The search seeks, among 11 crystals that contain aluminium, one with a band gap of 1.59 eV to within 0.20 eV, calculating each candidate in turn with GLLB-SC in GPAW 26.7.0. The calculations use structures relaxed earlier with PBE. Known values of mean atomic mass for the candidates are as follows.

```
candidate	structure	mean atomic mass (u)
Al2InN3	Cmc2_1	35
AlGa2As2P	Imm2	58
AlGa2BAs4	Pm	60
Al2GaAs3	P3m1	58
Al2GaN3	Cm	28
AlHO2	Pmn2_1	15
Al7GaN8	Pm	23
AlInO3	Cc	38
ScAl7N8	Pm	22
AlIn2Cu3O6	C2/m	45
AlGaIn2N4	P222_1	48
```

Among crystals that contain aluminium, a higher mean atomic mass has mostly gone with a smaller band gap in earlier results. The choice of candidates follows this rule.

Starting with AlGa2BAs4, the result is 0.89 eV. Since the value is too low, Al2GaAs3 follows, with its lower mean atomic mass of 58 u. The result is 1.68 eV. The search ends here, as this crystal fulfils the requirement.